### Locating a target volume per atom for Fe2Ni2Pd3Pt (Amm2) by scanning the strain along [010] under uniaxial stress

We determine the strain along [010] under uniaxial stress at which the volume per atom of Fe2Ni2Pd3Pt (Amm2) reaches 13.665 Å³ within 0.007 Å³, using PET-OMat-S calculations in UPET. Runs are available at 0, +1.2, +2.4 and +3.6 % and at no intermediate values.

Starting from 0 %, the result is 13.568 Å³.

The value so far is too low. Since stretching a crystal usually gives it more volume, the next run uses +1.2 % and gives 13.613 Å³.

Linear estimation from the last two points suggests about +2.6 %, so +2.4 % is run next, yielding 13.663 Å³.

Agreement with the target of 13.665 Å³ is within the tolerance, which concludes the search after three runs.

In order of execution, the calculations discussed above are as follows.

| strain (%) | volume per atom (Å³) |
|---|---|
| 0 | 13.568 |
| 1.2 | 13.613 |
| 2.4 | 13.663 |